Finding a crystal with a set mean nearest-neighbour distance among crystals of space group Amm2

Among 9 crystals of space group Amm2, one with a mean nearest-neighbour distance of 2.0115 Å is sought. The tolerance is 0.0300 Å. Calculations use PBE in GPAW 26.7.0 and cover one candidate per run.

The candidates and their known mean atomic masses are as follows.

```
candidate	mean atomic mass (u)
TiAl4Cu	36.56
Zn3CdS4	54.60
Al4AsN3	28.11
HfRh3Ir3As4	123.96
Cs2Pb2Cl5F	87.65
Zn3CdSe4	78.05
Zn3CdTe4	102.37
Al4AsPN2	30.23
Y2GaIn2As	92.02
```

Earlier results for crystals of space group Amm2 show a trend. Those with a higher mean atomic mass mostly have a larger mean nearest-neighbour distance. This guides the choice of candidates. Al4AsPN2 is calculated first. It gives 2.0840 Å. Since the value is too high, Al4AsN3 follows. Its mean atomic mass of 28.11 u is lower. The calculation gives 1.9908 Å. The tolerance is met. This crystal is the result of the search.